Among 11 point defects in crystals that contain oxygen, the aim is to find a crystal with a defect formation energy of 4.289 eV, within 0.200 eV. The calculations use PET-OMAD-S+D3(BJ) in UPET 0.3.1 and treat one candidate at a time.

Values of the maximum shift of a host atom for all candidates come from earlier calculations and are shown here.

```
candidate	crystal structure	defect	max. shift of a host atom (Å)
SiO2	P1	O vacancy (site 1 of 8), cell of 23 atoms	0.335
HfTiO4	P-42_1m	Hf-on-Ti antisite, cell of 24 atoms	0.110
Au2O3	Fdd2	O vacancy (2-fold site), cell of 29 atoms	0.200
CaH2CClO3	C2/m	C interstitial, cell of 33 atoms	0.792
ZrTi2Pb3O9	Pm	Zr-on-Ti antisite (5-fold site), cell of 30 atoms	0.141
ZrHf2TiO8	Pmm2	Zr-on-Hf antisite (site 1 of 2), cell of 24 atoms	0.025
AlGa2InO6	R3	Ga-on-Al antisite, cell of 40 atoms	0.064
PbTiO3	P4mm	Pb vacancy, cell of 29 atoms	0.534
Cu7AgO4	P2/m	Cu vacancy (site 3 of 4), cell of 23 atoms	0.206
GeSnO4	Cmmm	Sn-on-Ge antisite, cell of 24 atoms	0.129
Ba3In2SeO5	P4/mmm	Ba interstitial, cell of 34 atoms	1.136
```

For point defects in crystals that contain oxygen, earlier results indicate that the maximum shift of a host atom and the defect formation energy tend to rise together: a larger maximum shift of a host atom mostly means a higher defect formation energy. The choice of candidates follows this.

The first result is that of the Hf-on-Ti antisite in HfTiO4: -1.235 eV. This is below the target, and the C interstitial in CaH2CClO3 is chosen next for its larger maximum shift of a host atom of 0.792 Å. It yields 4.308 eV. This crystal is the one that was looked for, and the search ends after two runs.